Objective: a transverse speed of sound of 1.739 km/s ± 0.100 km/s among 13 crystals of three elements. Method: PET-OMat-S in UPET, one candidate per run.

The table below gives the mean atomic mass of every candidate, known in advance.

| candidate | mean atomic mass (u) |
|---|---|
| NiPdSi2 (Pmm2) | 55 |
| Al3As2P (P3m1) | 44 |
| TaNbMo2 (C2/m) | 116 |
| PdPtGe (I-4m2) | 125 |
| TaRuC2 (P4/mmm) | 77 |
| WMoSi4 (P2) | 65 |
| Zn2SnS3 (P-3m1) | 58 |
| Ag4TeSe5 (I4/m) | 95 |
| KSnAs (P6_3mc) | 78 |
| GaIrRe6 (P4/nmm) | 172 |
| Nb3MoN4 (Pmm2) | 54 |
| W2MoSi6 (I4/mmm) | 70 |
| GePb3C2 (P3m1) | 120 |

Earlier results for crystals of three elements show that those with a higher mean atomic mass mostly have a lower transverse speed of sound. This guides the choice of candidates. The first candidate is Zn2SnS3. Its transverse speed of sound comes out as 2.378 km/s. Since the result is above target, KSnAs is chosen for its higher mean atomic mass of 78 u. It gives 1.913 km/s. The value exceeds the target. Next is Ag4TeSe5, which has a higher mean atomic mass (95 u). Result: 1.674 km/s. This is the crystal that was looked for, and the search ends.